The objective is to find, among 10 crystals that contain nitrogen, a crystal whose bulk modulus is 149.52 GPa within 5.00 GPa. Each candidate is calculated separately with SevenNet-l3i5 in SevenNet. The table below lists the volume per atom of each candidate, as known from earlier calculations.

```
candidate,volume per atom (Å³)
Y3Sc2InN6 (Cm),13.5
Sc3GaN4 (P-43m),14.0
ZrHf6TiN8 (Cm),11.6
AlGa2P2N (Imm2),16.9
Sc5InN6 (Cmmm),11.8
Hf3InN4 (Pm-3m),12.1
Hf3CrN4 (Pm-3m),11.2
Sc5InN6 (C2/m),11.8
ZrHfN2 (Cm),12.0
Sc2AlN3 (P-3m1),10.5
```

Previous results for crystals that contain nitrogen suggest that a larger volume per atom is mostly accompanied by a lower bulk modulus. The next candidate is chosen on this basis. For Hf3CrN4, the first candidate, the calculated bulk modulus is 238.57 GPa. The result lies above the target, so Sc3GaN4 is taken next because of its larger volume per atom of 14.0 Å³. It gives 148.46 GPa. This crystal matches the target of 149.52 GPa within the tolerance. The search ends after two runs.